Target for this search: a lattice parameter a of 2.7401 Å for Re (hcp), within 0.0020 Å, set by choosing the share of Re replaced by Os. The runs are done with PBEsol in Quantum ESPRESSO. Runs are possible only at the following settings: 0, 12.5, 50, 87.5 and 100 %.

A first run at 50 % comes out at 2.7449 Å. As the value is above the target and the direction is not yet known, a run at 100 % follows. The result is 2.7282 Å.

Since 50 % and 100 % bracket the target, 87.5 % is tried next and gives 2.7329 Å. No available setting gives a result within the tolerance. The target 2.7401 Å falls between the results for 50 % and 87.5 %, two neighbours, and 50 % comes closest at 2.7449 Å. Interpolating in a straight line gives about 65 %.